This search covers 13 crystals that contain indium. The target is a minimum direct gap of 0.42 eV, within 0.08 eV. rSCAN calculations in VASP are run for one candidate at a time. The candidates and their mean nearest-neighbour distances, known from earlier calculations, are shown in the table below.

```json
[
  {"candidate": "AlInO3", "structure": "C2/m", "mean nearest-neighbour distance (Å)": 1.9206},
  {"candidate": "In4As3P", "structure": "Cm", "mean nearest-neighbour distance (Å)": 2.6007},
  {"candidate": "GaIn2P3", "structure": "P3m1", "mean nearest-neighbour distance (Å)": 2.4530},
  {"candidate": "ScIn2N3", "structure": "P3m1", "mean nearest-neighbour distance (Å)": 2.1302},
  {"candidate": "Ga3InAs4", "structure": "Cm", "mean nearest-neighbour distance (Å)": 2.4775},
  {"candidate": "Ga3In2Sb3N8", "structure": "Pm", "mean nearest-neighbour distance (Å)": 2.0029},
  {"candidate": "In4As3P", "structure": "Amm2", "mean nearest-neighbour distance (Å)": 2.6023},
  {"candidate": "ScAlIn2N4", "structure": "Cmmm", "mean nearest-neighbour distance (Å)": 2.1848},
  {"candidate": "ScIn3N4", "structure": "P-43m", "mean nearest-neighbour distance (Å)": 2.1262},
  {"candidate": "Sc2InBN4", "structure": "I-4m2", "mean nearest-neighbour distance (Å)": 1.8601},
  {"candidate": "GaInP2", "structure": "P3m1", "mean nearest-neighbour distance (Å)": 2.4115},
  {"candidate": "YAlInN3", "structure": "Imm2", "mean nearest-neighbour distance (Å)": 2.1742},
  {"candidate": "ScAl2InN4", "structure": "P3m1", "mean nearest-neighbour distance (Å)": 1.9438}
]
```

Among crystals that contain indium, a larger mean nearest-neighbour distance mostly goes with a smaller minimum direct gap. The search uses this rule to choose the next candidate.

The search begins with In4As3P (Cm), which gives a minimum direct gap of 0.26 eV. The target is higher than this result. A candidate with a smaller mean nearest-neighbour distance is therefore chosen. Ga3InAs4, at 2.4775 Å, gives 0.39 eV. The search stops at Ga3InAs4. Its value of 0.39 eV lies close enough to 0.42 eV.